The question is which of these 8 crystals that contain cobalt has a density of states near the Fermi level of 0.84 states/eV per atom, within 0.02 states/eV per atom. The density of states near the Fermi level is calculated with PBE in CP2K, one candidate at a time. The crystal structures were relaxed with PBEsol beforehand, and these calculations use those geometries.

The table below gives the known mean atomic mass of each candidate.

| candidate | structure | mean atomic mass (u) |
|---|---|---|
| AlCoPt | I4mm | 94 |
| Fe4CoNi3 | I4/mmm | 57 |
| CoNi3Si2Ge2 | Pm | 55 |
| CoRuSi4 | R-3m | 45 |
| InFe2Co4Si | R-3m | 61 |
| AlCo2Si2 | P-3m1 | 40 |
| CoNi2IrSi4 | Pm | 60 |
| Al4Co3Ru | P4/mmm | 48 |

In earlier results for crystals that contain cobalt, the mean atomic mass and the density of states near the Fermi level mostly rise together. A higher mean atomic mass therefore points to a higher density of states near the Fermi level, and that guides the choice.

The search begins with AlCo2Si2, which gives 0.30 states/eV per atom. The last result lies below the target. Going to a higher mean atomic mass, the choice is InFe2Co4Si with 61 u, giving 0.42 states/eV per atom. Too low. The next candidate is AlCoPt, whose mean atomic mass is higher at 94 u, and it gives 1.13 states/eV per atom. No hit this time. The computed values point to a mean atomic mass between 61 u and 94 u for the crystal we are after, and no remaining candidate sits in that range. AlCoPt came closest with 1.13 states/eV per atom.